At which biaxial strain in the (100) plane does Al4Ga3As6P (Cm) have a mean nearest-neighbour distance of 2.462 Å, to within 0.002 Å? We address this with PBE calculations in VASP. Runs were possible only at the settings -2, -1, 0, +1 and +2 %.

We begin at 0 %. The result is 2.455 Å. The result so far is too low. It is known that stretching a crystal usually moves its atoms apart. The next run therefore uses +1 %. It gives 2.462 Å. The tolerance is met, and the search stops after two runs.